Finding the strain along [001] under uniaxial stress at which ScNiSb (half-Heusler) reaches a target isotopically pure lattice thermal conductivity at 300 K

To locate the strain along [001] under uniaxial stress at which ScNiSb (half-Heusler) attains an isotopically pure lattice thermal conductivity at 300 K of 14.5 W/(m K) within 0.1 W/(m K), we performed PBEsol calculations in VASP at several settings. Runs are available at -2.4, -1.2, 0, +1.2 and +2.4 % and at no other setting.

The first run, at 0 %, gives 15.5 W/(m K). The first value is above the target, and to learn which direction to take, we perform a second run at -1.2 %, where the result is 16.0 W/(m K).

From a straight line through the last two points, the target should lie at about +2.4 %. The closest setting that can be used is +2.4 %, which yields 13.6 W/(m K). The linear estimate from the last two runs places the target at roughly +1.0 %, so the next run is made at +1.2 %, the nearest setting available. It gives 14.5 W/(m K). With this value inside the tolerance, the search is complete after four runs.

For reference, all runs are summarized below in the order in which they were made.

| strain (%) | lattice thermal conductivity at 300 K, single isotopes (W/(m K)) |
|---|---|
| 0 | 15.5 |
| -1.2 | 16.0 |
| 2.4 | 13.6 |
| 1.2 | 14.5 |